**Screening crystals of space group Pm that contain nitrogen for a target density**

I search 11 crystals of space group Pm that contain nitrogen for a density of 3.6 g/cm³, within 0.1 g/cm³. Each candidate gets its own PET-OMat-S calculation in UPET.

Here is the known mean atomic mass of every candidate.

| candidate | mean atomic mass (u) |
|---|---|
| YMgGaSnN4 | 44.7 |
| Ga3InAs2N2 | 62.7 |
| Al3Ga3In2N8 | 39.5 |
| InAlN2 | 42.5 |
| Al2BAsN4 | 24.5 |
| ScAlB2N4 | 18.7 |
| YAlGa2N4 | 38.9 |
| AlGaBN3 | 24.9 |
| Al7GaN8 | 23.2 |
| AlGa3In2N6 | 45.8 |
| In2B2AsPN2 | 48.1 |

Among crystals of space group Pm that contain nitrogen, a higher mean atomic mass mostly goes with a higher density, according to earlier results. That guides which candidate I try. I start with Al3Ga3In2N8, which gives 5.3 g/cm³. The value is too high. Next is ScAlB2N4, with a lower mean atomic mass of 18.7 u, and it gives 3.2 g/cm³. From the last two results, a straight line gives about 22.7 u for the mean atomic mass. I take Al7GaN8 (23.2 u), the nearest candidate left, and get 3.6 g/cm³. It falls within the tolerance, so this crystal is the one, found after three runs.